### The ionisation energy of films with (001) faces and the selection of a candidate

Calculations with PBEsol in VASP were made one candidate at a time to find which of 10 films with (001) faces had an ionisation energy of 5.9 eV, with a tolerance of 0.1 eV. Values of the mean nearest-neighbour distance, known for each candidate from earlier work, are given in the table below.

| candidate | crystal structure | film | mean nearest-neighbour distance (Å) |
|---|---|---|---|
| PbSe(001) | rock salt | 9.1 Å | 2.962 |
| AlGaO3(001) | C2/m | 22.2 Å | 1.799 |
| Mg2ZnO3(001) | I4/mmm | 12.7 Å | 2.098 |
| NaTaO3(001) | Pnma | 10.9 Å | 1.993 |
| YNbO4(001) | P2/c | 5.3 Å | 1.919 |
| CaO(001) | rock salt | 14.3 Å | 2.355 |
| ZrO2(001) | P4_2/mnm | 4.9 Å | 2.002 |
| MgF2(001) | Pa-3 | 7.4 Å | 1.940 |
| SrZrO3(001) | Pnma | 11.5 Å | 2.116 |
| MnWO4(001) | P2/c | 10.0 Å | 1.862 |

The selection was guided by earlier results for films with (001) faces, in which the ionisation energy was mostly lower where the mean nearest-neighbour distance was larger.

Starting with PbSe(001), the calculation gave 4.5 eV.

Since the result was too low, the search moved to CaO(001), a crystal with a smaller mean nearest-neighbour distance of 2.355 Å. Its value was 4.1 eV.

Against expectation, the result for CaO(001) lay further from the target, showing that the mean nearest-neighbour distance was not all that counted. Further candidates followed. As the value was below the target, MgF2(001) was calculated next, having a smaller mean nearest-neighbour distance, 1.940 Å. It gave 8.2 eV.

A linear estimate from the last two results placed the target near a mean nearest-neighbour distance of 2.173 Å. The closest remaining candidate was SrZrO3(001), with 2.116 Å, which gave 5.8 eV.

This crystal was therefore the one sought, and the search ended after four runs.